We're looking through 11 crystals of four elements for an effective electron mass of 0.29 mₑ, with a tolerance of 0.02 mₑ. The effective electron mass of each candidate is calculated with WC in GPAW as we go. Before any of these calculations, the crystal structures had been relaxed with PBEsol, which is another method.

We can write down the band gap for each candidate, since earlier calculations already give it:

<table>
<tr><th>candidate</th><th>band gap (eV)</th></tr>
<tr><td>ZnBe2Cd3Se6 (P1)</td><td>1.226</td></tr>
<tr><td>VPb2BiO6 (Amm2)</td><td>1.226</td></tr>
<tr><td>Mg2ZnHg2Te5 (Cm)</td><td>0.637</td></tr>
<tr><td>NaZnHBr2 (Pmmm)</td><td>1.511</td></tr>
<tr><td>ScAlIn2O6 (R3)</td><td>2.514</td></tr>
<tr><td>HfZnCu2Se4 (I-4)</td><td>0.987</td></tr>
<tr><td>Ba2InSbTe5 (Cmc2_1)</td><td>0.542</td></tr>
<tr><td>Al2GaSb2As (Cm)</td><td>0.759</td></tr>
<tr><td>AlGaBP3 (P3m1)</td><td>0.843</td></tr>
<tr><td>Ba2SrSO6 (Fm-3m)</td><td>3.655</td></tr>
<tr><td>CaSnPbCl6 (P312)</td><td>2.872</td></tr>
</table>

So for crystals of four elements, earlier results say the band gap and the effective electron mass mostly rise together. A larger band gap tends to mean a larger effective electron mass, and we pick on that basis.

1. The first candidate is VPb2BiO6, and it gives 0.73 mₑ.
2. That is too high, so a crystal with a smaller band gap comes next: Ba2InSbTe5, with a band gap of 0.542 eV. It gives 0.15 mₑ.
3. From a straight line through the last two results, we'd want a band gap around 0.707 eV. That points to Al2GaSb2As (0.759 eV), with a result of 0.18 mₑ.
4. Below the target. Next is HfZnCu2Se4, whose band gap is larger at 0.987 eV, giving 0.51 mₑ.
5. A straight line through the last two results puts the target at a band gap of about 0.835 eV. Of the candidates left, AlGaBP3 is nearest, at 0.843 eV, and gives 0.38 mₑ.

Between 0.759 eV and 0.843 eV: that's the band gap the wanted crystal should have, judging by the results and the rule we followed. Unfortunately, none of the untried candidates has a band gap in that interval, so there's nothing left to pick. Of the five runs we made, the one that got nearest was for AlGaBP3, at 0.38 mₑ.